The task: find, among 14 crystals that contain indium, a crystal whose effective hole mass is 0.361 mₑ within 0.070 mₑ. We run PBEsol in the unnamed code, one candidate at a time.

We already have the minimum direct gap for all candidates from earlier calculations. Here they are.

```
candidate           minimum direct gap (eV)
Sc4InBAs6 (P3m1)                       0.30
In2Pb3O6 (I4/mmm)                      1.22
AlGa2InAs4 (P-4m2)                     0.38
Al2GaInSbP3 (P1)                       0.66
YAlGaInO6 (R3)                         2.91
NbInO4 (P-4m2)                         2.34
AlGa2In3P6 (C222)                      1.15
Al3InSb3As (R3m)                       0.68
Mg2GaIn3O8 (R-3m)                      1.97
Sc2Al2InN5 (C2/m)                      1.96
YInAsN (P3m1)                          0.75
Al5InAs6 (C222)                        1.41
TaNbIn2O8 (P2)                         3.55
Al3Ga2InP6 (P3m1)                      1.09
```

In earlier results for crystals that contain indium, the effective hole mass was mostly larger where the minimum direct gap was larger. This tells us which candidate to try next.

Starting with YAlGaInO6, we get 2.150 mₑ. Since that is too high, we choose Al2GaInSbP3, with a smaller minimum direct gap of 0.66 eV, and obtain 0.225 mₑ. A linear estimate through the last two points suggests a minimum direct gap near 0.82 eV. YInAsN, with 0.75 eV, is the nearest candidate left, and it gives 0.194 mₑ. That run for YInAsN moved away from the target. Minimum direct gap does not settle it by itself, and we carry on. Since that is too low, we choose Al3Ga2InP6, with a larger minimum direct gap of 1.09 eV, and obtain 0.363 mₑ. That matches the target 0.361 mₑ within the tolerance, so this is the crystal we wanted.